### Finding the number of layers that gives MgH2O2 (P-3m1) a chosen effective electron mass

We ask at which number of layers the effective electron mass of MgH2O2 (P-3m1) reaches 0.79 mₑ within 0.01 mₑ, and answer this with PBE+D3(BJ) calculations in Quantum ESPRESSO 7.5. We compute this quantity only at 1, 2, 3 and 5 layers.

A first calculation at 1 layer gives 0.75 mₑ.
The search starts at one end of the range, where the value turns out too low. The remaining settings all lie on one side, and the run with 3 layers returns 0.83 mₑ.
Since the results at 1 layer and 3 layers bracket the target, we choose 2 layers, between them, and obtain 0.79 mₑ.
This result lies within the tolerance, and the search ends.